The goal is a crystal with a Debye temperature of 237.9 K, within 10.0 K, from among 11 crystals of space group Cc. Each candidate is computed separately using PET-OMAD-S in UPET. Earlier calculations give the mean nearest-neighbour distance for every candidate. The values are as follows.

```
candidate    mean nearest-neighbour distance (Å)
In2CdSnAs3P                               2.5754
Pd4Ge2SnPb                                2.5678
Ga2S3                                     2.2491
Al3As2P                                   2.4003
SiSe2                                     2.2917
CuGe2As3                                  2.3654
Ag2HgSnTe3S                               2.5988
SiGeSnN4                                  1.8003
AlInS3                                    2.2735
HfSiGeN4                                  1.7971
Sr2Hf2Pb2Bi                               3.0124
```

Among crystals of space group Cc, a larger mean nearest-neighbour distance has mostly gone with a lower Debye temperature in earlier results. The choice of candidates follows this.

1. Ag2HgSnTe3S is calculated first and gives a Debye temperature of 149.3 K.
2. Since the value is too low, the search moves to a smaller mean nearest-neighbour distance. Al3As2P, with 2.4003 Å, gives 399.6 K.
3. A linear estimate places the target at a mean nearest-neighbour distance of about 2.5285 Å. Among those not yet calculated, Pd4Ge2SnPb comes closest with 2.5678 Å. It yields 242.7 K.

This crystal is the one sought, and the search ends.